At what strain along [110] under uniaxial stress does the band gap of Ba2ZrTiO6 (P4/mmm) come to 2.155 eV, within 0.009 eV? This is answered by calculations with PBE, carried out in VASP. The calculations use structures that had first been relaxed with PBEsol. Calculations exist at 0, +1, +2 and +3 %. Settings in between were not run.

The first setting tried is 0 %, and the result is 2.268 eV. The first run used a setting at one end of the available range, and its value came out too high. Only settings on one side of it remain, so the next run uses +1 %. It gives 2.223 eV. Moving further in the same direction, the run at +3 % gives 2.135 eV. The target lies between the results at +1 % and +3 %, so the next run is at +2 %, between the two. It gives 2.179 eV. No available setting gives a result close enough to 2.155 eV. The target lies between the results of two neighbouring settings, +2 % and +3 %, and neither is within the tolerance. +3 % comes closest, with 2.135 eV. On a straight line between the two results, the target falls at about +2.5 %.